Looking through films with (11-20) faces that contain nitrogen for a set value of electron affinity

The question: which of 10 films with (11-20) faces that contain nitrogen has an electron affinity of 5.03 eV, within 0.07 eV? We calculate the electron affinity with PBE in CP2K 2026.2, one candidate at a time. For the structures, we relied on a prior relaxation with PBEsol. We start from known values. Earlier calculations give the following band gaps:

| candidate | crystal structure | film | band gap (eV) |
|---|---|---|---|
| Al2PN(11-20) | R3m | 10.3 Å | 0.8 |
| ZnSiN2(11-20) | R3m | 9.2 Å | 1.3 |
| In3As2N(11-20) | P3m1 | 8.1 Å | 0.5 |
| Y2ScGaN4(11-20) | R3m | 8.2 Å | 0.7 |
| AlN(11-20) | P6_3/mmc | 9.9 Å | 2.2 |
| In3AsPN(11-20) | P3m1 | 6.0 Å | 0.5 |
| Y3AlN4(11-20) | R-3m | 5.0 Å | 0.3 |
| Al3AsN2(11-20) | P3m1 | 6.5 Å | 0.5 |
| AlGaAsN(11-20) | P3m1 | 5.4 Å | 0.5 |
| ZnGeN2(11-20) | P3m1 | 7.9 Å | 0.2 |

Earlier results for films with (11-20) faces that contain nitrogen show that those with a larger band gap mostly have a smaller electron affinity. We use this to guide the choice.

The first candidate, AlN(11-20), comes out at 2.62 eV.

Too low, so we move to a smaller band gap and try Y2ScGaN4(11-20) (0.7 eV), which gives 2.44 eV.

The rule of thumb fails for Y2ScGaN4(11-20), whose result moves away from the target. The band gap is not everything, so the search goes on. Since the result is below the target, we pick ZnGeN2(11-20), with a smaller band gap of 0.2 eV. Result: 5.01 eV.

That matches 5.03 eV within the tolerance, so this crystal is our answer.